Objective: identify which of 12 crystals that contain tantalum has a formation energy of -0.3678 eV/atom, within 0.0400 eV/atom. The formation energy is calculated for one candidate at a time with r2SCAN+rVV10 in VASP 6.6.1. The mean nearest-neighbour distance of each candidate, known from earlier calculations, is listed below.

```
candidate          mean nearest-neighbour distance (Å)
ZrTa3Al2C2 (P3m1)                               2.3597
Ta2ReMoP4 (Pmm2)                                2.4624
TaMoTe4 (P2/m)                                  2.7565
TaCrSe2S2 (P3m1)                                2.4299
Ta3WTe7S (Pm)                                   2.7211
Ta2N (R-3m)                                     2.1909
TaWN (R3m)                                      2.1681
TaNb2MoC2 (P3m1)                                2.1698
TaPtSe4 (P2/m)                                  2.5505
TiTaS4 (P-3m1)                                  2.4436
TiTaAl2 (P4/mmm)                                2.8186
Ta2VN3 (P-6)                                    2.0506
```

The choice is guided by earlier results for crystals that contain tantalum: in these, the formation energy is mostly higher where the mean nearest-neighbour distance is larger.

1. The search begins with TiTaS4, which gives -1.4114 eV/atom.
2. Since the value falls short of the target, the search moves to a larger mean nearest-neighbour distance. TiTaAl2, at 2.8186 Å, gives -0.3639 eV/atom.

This crystal is the one sought, and the search ends.